Search over biaxial strain in the (001) plane for TiAl6Mo (P4/mmm). Goal: density 4.463 g/cm³ ± 0.010 g/cm³. Each run uses LDA in VASP. The available settings are limited to -3.6, -2.4, -1.2 and 0 %.

The search begins at 0 %, with a result of 4.296 g/cm³. The value is too low. Since stretching a crystal usually lowers its density, the next setting is −2.4 %, which gives 4.463 g/cm³. The target was 4.463 g/cm³. This result is within tolerance, and the search stops here.